# A search among crystals that contain indium for a given band gap: progress report

Using r2SCAN in the unnamed code, we calculate the band gap of 10 crystals that contain indium one at a time until we find one at 2.689 eV, within 0.100 eV. The crystal structures were relaxed beforehand with PBE, a different method from the one used for these values. For each candidate we already know the mean atomic mass, as shown below.

```
candidate          mean atomic mass (u)
Al3Ga2InN6 (P1)                    34.9
InAgO (P-42m)                      79.6
InAu7O4 (C2/m)                    129.8
Sc3InN4 (C2/m)                     38.2
AlIn2As2N (Imm2)                   70.1
AlIn3B2P6 (Cm)                     48.2
In3Cu2Ag5 (Pm)                    101.1
NaGaInCuO4 (P3m1)                  41.9
Zn2Al3InO8 (Cm)                    32.5
Ta6In5 (P6_3/mmc)                 150.9
```

Within crystals that contain indium, earlier results link a higher mean atomic mass to a smaller band gap in most cases. This relation shapes the choice of candidates.

The search begins with InAu7O4, with a band gap of 0.681 eV. That is too low, so the next candidate should have a lower mean atomic mass. We chose AlIn3B2P6, whose mean atomic mass is 48.2 u, and it gives 0.692 eV. The target lies higher, so we went to a crystal with a lower mean atomic mass: Zn2Al3InO8, at 32.5 u, which gives 2.639 eV. With this value inside the tolerance, the search is complete and this crystal is the answer.